Screening crystals of space group P4/mmm that contain oxygen for a given density

The aim is to find which of 10 crystals of space group P4/mmm that contain oxygen has a density of 5.68 g/cm³, within 0.10 g/cm³. The density is calculated for one candidate at a time, with MACE-MPA-0 in MACE. The following table lists the mean atomic mass, which is known for every candidate.

```
candidate,mean atomic mass (u)
ReMoO6,47.27
Hf3NbO8,63.03
Sr2RuSnO6,49.10
BaSc2SnO6,44.19
KScCo2O6,29.79
Ba3Zr2TaO9,61.29
BaRuSO2,60.49
CsScHf2O6,63.08
NaTiNb2O6,35.27
KAlSn2O6,39.95
```

Among crystals of space group P4/mmm that contain oxygen, a higher mean atomic mass mostly goes with a higher density, as earlier results show. The search uses this to choose the next candidate. The first calculation is for Sr2RuSnO6. It yields a density of 6.13 g/cm³. The result is above the target. The next candidate, BaSc2SnO6, has a lower mean atomic mass of 44.19 u and gives 5.19 g/cm³. A straight line through the last two results puts the target at a mean atomic mass of about 46.75 u. Of the crystals left, ReMoO6 comes nearest (47.27 u) and gives 5.63 g/cm³. The target was 5.68 g/cm³, and this result lies within the tolerance. This crystal is therefore the one that was sought.